The question is what biaxial strain in the (11-20) plane brings the mean nearest-neighbour distance of Al3GaO6 (R3) to 1.8719 Å, give or take 0.0005 Å. It is settled by PET-MAD-S 1.6 calculations in UPET. The choice is restricted to -1.5, -0.75, 0, +0.75 and +1.5 %.

The search begins at 0 %, which gives 1.8686 Å. So far the result is too low. It is known that stretching a crystal usually moves its atoms apart. The search therefore moves to +0.75 %, which gives 1.8709 Å. Right direction, too short a step. At +1.5 %, further on, the value is 1.8732 Å. No setting meets the tolerance. The target of 1.8719 Å lies between the results for +0.75 % and +1.5 %, which are neighbouring settings, but neither is close enough. The nearer is +0.75 %, at 1.8709 Å. A straight line between the two results reaches 1.8719 Å at about +1.08 %.

Summary of every run, earliest first.

```json
[
  {"strain (%)": 0, "mean nearest-neighbour distance (Å)": 1.8686},
  {"strain (%)": 0.75, "mean nearest-neighbour distance (Å)": 1.8709},
  {"strain (%)": 1.5, "mean nearest-neighbour distance (Å)": 1.8732}
]
```